Which of 10 crystals of space group P3m1 has a minimum direct gap of 4.26 eV, to within 0.10 eV? The minimum direct gap is calculated for one candidate at a time, with MS2 in VASP. The geometries come from an earlier relaxation with PBE.

The mean atomic mass needs no calculation, as it is known for all candidates. It is shown in the table below.

| candidate | mean atomic mass (u) |
|---|---|
| Ga3As2P | 65.0 |
| TiCdSbN | 74.0 |
| BaCd2TeC | 100.4 |
| YScO3 | 36.4 |
| Mg2Pb4SeS5 | 93.1 |
| Mg2Zn4SeS5 | 45.8 |
| Cd5PbTe5Se | 123.9 |
| Al7InN8 | 26.0 |
| Mg3Se2S | 43.8 |
| MgHgAsBr | 94.9 |

Earlier results for crystals of space group P3m1 show that those with a higher mean atomic mass mostly have a smaller minimum direct gap, and we use this to guide the choice.

Our first candidate, Cd5PbTe5Se, gives 0.69 eV.

Since the value is too low, we try YScO3, whose mean atomic mass is lower at 36.4 u. The result is 4.28 eV.

As this falls within the tolerance, the search ends with this crystal, after two runs in total.